Target in-plane stress for ZrRu (CsCl type): search over biaxial strain in the (001) plane

At which biaxial strain in the (001) plane does the in-plane stress of ZrRu (CsCl type) come to -9.62 GPa, within 0.90 GPa? Calculations with PBEsol in Quantum ESPRESSO 7.5 are used to answer this. Runs can be performed at -2.4, -1.2, +1.2 and +2.4 %, and at no other setting.

A first calculation at -1.2 % gives -4.72 GPa.

It is known that more stretching needs more tensile stress. As the value was too high, the search moved to -2.4 %, and the result was -9.91 GPa. The deviation from the target is within the tolerance. The search therefore ends.